We want the volume per atom of GaAs (zinc blende) to be 23.691 Å³, give or take 0.010 Å³. The setting we change is the strain along [110] under uniaxial stress. Each run is a PET-OMat-S calculation in UPET. The calculations can be done at -1.5, -1, -0.5 and 0 %. No other settings are available.

Our first setting is 0 %. It gives 23.830 Å³. The last value was too high. Since stretching a crystal usually gives it more volume, the right move is toward -0.5 %. The result there is 23.760 Å³. The linear estimate from the last two runs is about -0.99 %. The nearest setting is -1 %. There we get 23.692 Å³. That falls within the tolerance. We are done after three runs.